### SiGe2Sn (R3m): strain along [0001] under uniaxial stress required for a target uniaxial stress

The question is at which strain along [0001] under uniaxial stress the uniaxial stress of SiGe2Sn (R3m) reaches 1.03 GPa, within 0.20 GPa. Calculations with PBE in VASP answer it. Runs could be performed at -1.6, -0.8, +0.8 and +1.6 % and at no other settings.

At +1.6 %, the first run yields 1.75 GPa. The result is too high, and because more stretching needs more tensile stress, the search moves to +0.8 %, where the value is 0.92 GPa. This lies within the tolerance, and the search ends after two runs.